### Finding a target minimum direct gap among crystals that contain zinc

The aim is to find, among 12 crystals that contain zinc, one with a minimum direct gap of 1.74 eV, to within 0.04 eV. Candidates are calculated one after another with LDA, using GPAW 26.7.0. The table below collects the mean nearest-neighbour distance for every candidate, as found in earlier calculations.

```json
[
  {"candidate": "Zn2CdS3 (Imm2)", "mean nearest-neighbour distance (Å)": 2.3202},
  {"candidate": "Zn2CdTe2Se (I-4m2)", "mean nearest-neighbour distance (Å)": 2.5484},
  {"candidate": "MgZnCd2Se4 (P3m1)", "mean nearest-neighbour distance (Å)": 2.5070},
  {"candidate": "Zn2HgS3 (Imm2)", "mean nearest-neighbour distance (Å)": 2.3237},
  {"candidate": "Sc2Zn2S5 (P-3m1)", "mean nearest-neighbour distance (Å)": 2.4595},
  {"candidate": "Zn3CdS4 (P3m1)", "mean nearest-neighbour distance (Å)": 2.3090},
  {"candidate": "Zn4TeSe2S (Pmm2)", "mean nearest-neighbour distance (Å)": 2.3722},
  {"candidate": "MgZnTe2 (P3m1)", "mean nearest-neighbour distance (Å)": 2.6340},
  {"candidate": "Zn2CdSe3 (P3m1)", "mean nearest-neighbour distance (Å)": 2.4345},
  {"candidate": "Zn2TeSe (R3m)", "mean nearest-neighbour distance (Å)": 2.4541},
  {"candidate": "Sr2ZnWO6 (I4/m)", "mean nearest-neighbour distance (Å)": 2.0426},
  {"candidate": "Zn3CdSeS3 (P3m1)", "mean nearest-neighbour distance (Å)": 2.3358}
]
```

The choice is guided by a trend seen earlier for crystals that contain zinc. Those with a larger mean nearest-neighbour distance mostly show a smaller minimum direct gap.

1. Candidate 1 is Zn2TeSe. The calculation gives 0.53 eV.
2. Too low, so a smaller mean nearest-neighbour distance is wanted next. Sr2ZnWO6, with 2.0426 Å, gives 3.18 eV.
3. The linear estimate from the last two results is a mean nearest-neighbour distance of about 2.2662 Å. The closest remaining candidate is Zn3CdS4 (2.3090 Å). It gives 1.52 eV.

The runs are finished, with no crystal reaching the target. The search rule and the results collected so far suggest a mean nearest-neighbour distance between 2.0426 Å and 2.3090 Å. Among the candidates not yet tried, none falls between these two values. The best result came from Zn3CdS4, at 1.52 eV.